A target mean nearest-neighbour distance of 2.8143 Å, with a tolerance of 0.0020 Å, is set for Pt3Sn (Cu3Au type). The required pressure is located by calculations with SCAN in VASP 6.6.1. Runs are restricted to 0, 3, 6, 9 and 12 GPa.

A value of 2.7839 Å results from the initial run at 9 GPa. Because pressure usually brings the atoms closer together, and the value so far is too low, the search was moved to 3 GPa. A value of 2.8044 Å was found. The last two runs, joined by a straight line, point to about 0.1 GPa. The nearest setting that can be used is 0 GPa, where 2.8156 Å is found. This is within the tolerance, and the search ends after three runs.